Finding the biaxial strain in the (001) plane that gives TiH2 (fluorite) a chosen product of resistivity and mean free path

The product of resistivity and mean free path of TiH2 (fluorite) is to be brought to 15.27 ×10⁻¹⁶ Ω m², within 0.40 ×10⁻¹⁶ Ω m², by choosing the biaxial strain in the (001) plane. PBEsol calculations in the unnamed plane-wave code are used. Calculations are available only at -4.5, -3, -1.5 and 0 %.

At 0 %, the first result is 10.62 ×10⁻¹⁶ Ω m². A result that is too low at an extreme setting leaves settings on one side only. The search therefore continued with -3 %. This run gave 15.39 ×10⁻¹⁶ Ω m². At -3 %, the result of 15.39 ×10⁻¹⁶ Ω m² meets the target of 15.27 ×10⁻¹⁶ Ω m². The search ends after two runs.